PBE+D3(BJ) calculations in the unnamed code, one candidate at a time, are used to find which of 12 molybdenum vacancies has a defect formation energy of 6.85 eV to within 0.20 eV. Each candidate's maximum shift of a host atom is already known from earlier calculations, as listed below.

```
candidate   crystal structure                                               defect  max. shift of a host atom (Å)
Mo4Te3S5                 P3m1           Mo vacancy (site 1 of 4), cell of 35 atoms                           0.21
VWMo2S8                    Cm           Mo vacancy (site 1 of 2), cell of 23 atoms                           0.07
ReMo3S8                  Imm2           Mo vacancy (site 1 of 2), cell of 23 atoms                           0.43
WMo3Se6S2                  Cm           Mo vacancy (site 3 of 3), cell of 23 atoms                           0.52
Mo4TeSe4S3               P3m1           Mo vacancy (site 2 of 4), cell of 47 atoms                           0.12
WMo3Se3S5                  Pm  Mo vacancy (next to 4 S and 2 Se), cell of 23 atoms                           0.40
TiTaMo2S8                Pmm2           Mo vacancy (site 2 of 2), cell of 23 atoms                           0.12
NbMoSe2S2                P3m1                         Mo vacancy, cell of 23 atoms                           0.44
WMoTe4                 P2_1/m                         Mo vacancy, cell of 23 atoms                           0.60
WMo3S8                   Pmm2           Mo vacancy (site 1 of 3), cell of 23 atoms                           0.03
MoTe2                  P2_1/m           Mo vacancy (site 1 of 2), cell of 23 atoms                           0.57
WMoO4                   P-6m2                         Mo vacancy, cell of 23 atoms                           0.14
```

For molybdenum vacancies, earlier results link maximum shift of a host atom and defect formation energy: where the maximum shift of a host atom is larger, the defect formation energy is mostly lower. This sets the order of the search. Starting with the Mo vacancy in WMoTe4: 2.20 eV. To bring the value up, the Mo vacancy in WMo3S8 is chosen for its smaller maximum shift of a host atom (0.03 Å). Result: 6.92 eV. That is within the tolerance around the target of 6.85 eV, so this crystal is the answer. The search took two runs.